# Tuning the basal-plane Drude plasma energy of AlNi (CsCl type) by biaxial strain in the (001) plane

For AlNi (CsCl type), the question is which biaxial strain in the (001) plane gives a basal-plane Drude plasma energy of 7.16 eV, with a tolerance of 0.01 eV. The runs use PBEsol in the unnamed plane-wave code. Calculations are available only at -1.5, -0.75, +0.75 and +1.5 %.

At +0.75 %, the first calculation gives 7.25 eV. Too high so far. A second run at +1.5 % is needed to see which way to go, and it gives 7.29 eV. The last two runs, joined by a straight line, point to about -0.94 %. The nearest setting on offer is -0.75 %. It gives 7.16 eV. The target is reached within the tolerance, and the search finishes here.